Which of 11 crystals of space group C2/m reaches a Young's modulus of 62.06 GPa, within 10.00 GPa? Candidates are calculated one after another with MACE-MPA-0 in MACE.

The volume per atom of each candidate is known from earlier calculations and is listed below.

| candidate | volume per atom (Å³) |
|---|---|
| SrLaGa8 | 21.28 |
| CoPt | 13.48 |
| LiAg3Cl4 | 21.14 |
| Mg4SiSnO8 | 11.00 |
| Nb2W5 | 16.60 |
| Ga2Ni3Sb2 | 17.24 |
| YSc2Cu3O6 | 14.00 |
| In2Ni3Bi2 | 19.84 |
| Pd2RhIr | 14.68 |
| FeNiW4B4 | 10.43 |
| ZrTa2N3 | 11.43 |

Earlier results for crystals of space group C2/m mostly pair a larger volume per atom with a lower Young's modulus. The next candidate is chosen on that basis.

1. First run: Pd2RhIr, giving 274.14 GPa.
2. LiAg3Cl4 follows, chosen for its larger volume per atom of 21.14 Å³. Result: 17.27 GPa.
3. From a straight line through the last two points, the target lies at a volume per atom of roughly 20.01 Å³. In2Ni3Bi2, with 19.84 Å³, comes closest and gives 69.85 GPa.

This is close enough to 62.06 GPa. The crystal sought has been found after three runs.